This part of the report searches 10 crystals of space group Cmcm for one with a volume per atom of 36.740 Å³, within 1.000 Å³, and the volume per atom of each candidate is calculated in turn with MACE-MPA-0 in MACE.

The table below lists the known mean atomic mass of all the candidates.

```
candidate  mean atomic mass (u)
WB                        97.33
MgSb2O5                   43.48
CsLuCdS3                  86.08
BaPb                     172.26
CsPbI3                   144.16
Y2SiO5                    35.74
RbHgSe                   121.68
K2AgBi                    98.76
CaSi                      34.08
InPbI3                   140.54
```

Since earlier results for crystals of space group Cmcm show that a higher mean atomic mass generally comes with a larger volume per atom, this was used as a guide in the search.

Starting with CsPbI3, the volume per atom comes out as 48.878 Å³.

Since the result is too high, I chose a crystal with a lower mean atomic mass next, namely K2AgBi (98.76 u), and it gives 36.644 Å³.

This meets the target of 36.740 Å³ within the tolerance, so the search ends with this crystal after two runs.